# Tuning the volume per atom of BaTiO3 (cubic perovskite) through the pressure

At which pressure does BaTiO3 (cubic perovskite) attain a volume per atom of 12.58 Å³ within 0.03 Å³? I address this question with PBEsol in the unnamed plane-wave code. Only the settings -2, -1, 0, 0.3, 0.7, 1.5, 3, 5, 7.5 and 10 GPa could be computed, so the answer has to be chosen from among them.

I start at 0 GPa and obtain 12.51 Å³.

At this point my result was too low. It is known that pressure lowers the volume per atom, so the next setting I chose was -1 GPa, and it yielded 12.58 Å³. This is close enough to 12.58 Å³ to meet the tolerance, and I stopped there.